The task is to find the strain along [110] under uniaxial stress at which BeSe (zinc blende) has a density of 4.278 g/cm³, within 0.005 g/cm³. I use PET-OMAD-S calculations in UPET 0.3.1 for it. I can run the calculations at -2, -1, 0, +1 and +2 % and at no other settings.

The first run, at −2 %, gives 4.378 g/cm³. At this point the result is too high, and stretching a crystal usually lowers its density. That points to 0 %, and the run there gives 4.325 g/cm³. Going by a straight line through the last two points, the target lies at about +1.8 %. So I take +2 %, the nearest setting, which gives 4.278 g/cm³. This lies within the tolerance, so I stop the search.